We looked for a crystal among 9 sheets that contain platinum whose ionisation energy is 5.017 eV, within 0.090 eV, calculating one candidate at a time using LDA in Quantum ESPRESSO 7.5. Be aware that the structures were not relaxed with the same method. The relaxation was done earlier with PBE+D3(BJ). Below, each candidate is listed with its band gap as found in earlier calculations.

```
candidate          form  band gap (eV)
PtSnS4         3 layers           0.76
PdPtCl4        2 layers           1.02
PtSe2          2 layers           0.17
PtTe2      single layer           0.61
PtSnSe2S2      2 layers           0.41
HfPtS4     single layer           0.74
PtS2           3 layers           0.47
NiPtO4         2 layers           0.49
PtO2           5 layers           1.27
```

The choice is guided by earlier results for sheets that contain platinum. In these, crystals with a larger band gap mostly also have a higher ionisation energy.

A first calculation for PdPtCl4 yields an ionisation energy of 6.528 eV. That is too high, so a crystal with a smaller band gap comes next: PtS2, with a band gap of 0.47 eV. It gives 5.606 eV. Too high, so we looked for a smaller band gap. The choice is PtSe2, whose band gap is 0.17 eV, and the result is 5.048 eV. This crystal is the one we were looking for, so the search stops here.